Which thickness of a film with (11-20) faces yields the wanted density of states near the Fermi level in NbVN2 (P-6m2)

The goal is the thickness of a film with (11-20) faces at which NbVN2 (P-6m2) has a density of states near the Fermi level of 0.68 states/eV per atom, to within 0.01 states/eV per atom. Each run uses PBE in GPAW. The choice of setting is limited to 4.3, 5.7, 7.2 and 8.6 Å.

The first run, at 8.6 Å, gives 0.66 states/eV per atom. The value from the first run is too low. That run used an extreme setting, so every remaining setting lies on one side. We try 5.7 Å next and get 0.75 states/eV per atom. The target lies between the results at 5.7 Å and 8.6 Å. So we try 7.2 Å, between them. It gives 0.68 states/eV per atom. This is within the tolerance. The search ends.